For YPt (Pnma), the question was at which strain along [001] under uniaxial stress its mean nearest-neighbour distance would equal 2.861 Å, within 0.003 Å. It was answered with r2SCAN calculations run in VASP. Runs were possible only at -2.4, -1.2, 0, +1.2 and +2.4 %.

The first run, at 0 %, gave 2.882 Å. At this point the result was too high. It is known that stretching a crystal usually moves its atoms apart, so the search moved to −2.4 %. This gave 2.839 Å. The straight line through the two latest points met the target at about −1.2 %. At −1.2 %, the nearest available setting, the result was 2.860 Å. Since this lay within the tolerance, the search was complete.